Finding the shear strain between [001] and [110] that gives MgO (rock salt) a chosen minimum direct gap

Our goal: tune the shear strain between [001] and [110] until the minimum direct gap of MgO (rock salt) comes to 6.409 eV, to within 0.009 eV. Each run is an HSE06@PBE calculation done in GPAW. These calculations use structures that were relaxed with a different method, PBEsol. The list of possible settings is short: 0, +1.12, +2.25 and +3.38 %. Nothing outside that list can be run.

First we try 0 %. The result is 6.465 eV. Since the first run sat at one end of the range and its value was already too high, there is only one direction left to go. So we move to +2.25 %, which gives 6.380 eV. The linear estimate from the last two runs is about +1.5 %. We take +1.12 %, the nearest setting we have, which gives 6.425 eV. The target lies between the results for +1.12 % and +2.25 %, which are neighbouring settings, but neither result is within the tolerance. The closest is +1.12 %, with 6.425 eV. A straight line between the two results reaches 6.409 eV at about +1.5 %.

Here are all the runs described above, in the order they were made.

| strain (%) | minimum direct gap (eV) |
|---|---|
| 0 | 6.465 |
| 2.25 | 6.380 |
| 1.12 | 6.425 |